The biaxial strain in the plane normal to [001] at which the shortest interatomic distance of AlAs (zinc blende) attains 2.448 Å, to within 0.003 Å, is to be determined. For this purpose, calculations are carried out with PBE using the unnamed plane-wave code. The settings open to calculation are restricted to -4.9, -4.02, 0, +0.38, +1.21, +1.66 and +3.74 %.

The first run, at 0 %, gives 2.480 Å. The value obtained so far is too high. Since stretching a crystal usually moves its atoms apart, the next run is made at −4.02 %, which gives 2.446 Å. The tolerance is thereby met, and no further runs are needed. Interpolation between the runs places the exact value of 2.448 Å at about −3.784 %.